### Search over biaxial strain in the (100) plane for a specified mean nearest-neighbour distance of GeO2 (rutile)

For GeO2 (rutile), the biaxial strain in the (100) plane is sought at which the mean nearest-neighbour distance equals 1.9068 Å to within 0.0020 Å. The mean nearest-neighbour distance is calculated with PBEsol using Quantum ESPRESSO 7.5. The accessible settings are limited to -1, 0, +1 and +2 %, and the answer is therefore confined to these values.

A first calculation was made at -1 %. It gave 1.8757 Å. The present result is too low, and because stretching a crystal usually moves its atoms apart, the appropriate side of the range is clear. The next run, at 0 %, returned 1.8854 Å. A straight line through the last two runs reaches the target at about +2.2 %. The nearest available setting, +2 %, gave 1.9064 Å. The target is thus met within the tolerance, and the search concludes.